We screen 9 crystals of space group I4_1/amd for a maximum lasting d-shell moment of 0.067 μB, allowing 0.005 μB, with sequential PBEsol+DMFT calculations in w2dynamics 1.1.5 on the bands of Quantum ESPRESSO 7.5. All calculations use structures that we first relax with r2SCAN. The DMFT results are for the paramagnetic state at 600 K. The table below gives the maximum instantaneous d-shell moment of every candidate from earlier calculations.

```
candidate,max. instantaneous moment of a d shell (μB)
HfCuN2,0.44
TiSe2,1.50
NbO2,1.46
NbB2,1.68
Ti2N,1.56
Al2Ni,0.93
Al2Co,1.31
TiB,1.58
MnB,2.27
```

The choice follows a trend from earlier results: among crystals of space group I4_1/amd, a larger maximum instantaneous d-shell moment mostly comes with a larger maximum lasting d-shell moment. Ti2N comes first, with a calculated maximum lasting d-shell moment of 0.101 μB. To bring the value down, we move to NbO2, which has a smaller maximum instantaneous d-shell moment (1.46 μB). Its result is 0.038 μB. Since the result is too low, the next candidate has a larger maximum instantaneous d-shell moment. TiSe2 (1.50 μB) gives 0.065 μB. With this result inside the tolerance, the search identifies this crystal and concludes after three runs.